The aim is to find the strain along [1-100] under uniaxial stress at which the extinction coefficient at 589 nm of ZrS2 (CdI2 type) reaches 1.702, to within 0.010. The extinction coefficient at 589 nm is calculated with LDA in Elk 10.4.9. Each structure had first been relaxed with HSE06+D3. Calculations are available only at the following settings: 0, +0.5, +1 and +1.5 %.

The search begins at 0 %, which gives 1.780.

With the first value too high at an end of the available range, all remaining settings lie on one side of it. Next comes +0.5 %, at which the result is 1.723.

The last step went the right way but not far enough, so the next run is at +1.5 %. It gives 1.618.

The target lies between the results at +0.5 % and +1.5 %, so the next run is at +1 %, between the two. It gives 1.671.

Here the search finishes with no setting inside the tolerance. The results for +0.5 % and +1 %, which sit next to each other among the available settings, bracket the target of 1.702. The nearest result is that of +0.5 %, 1.723, and a linear estimate puts the target at about +0.70 %.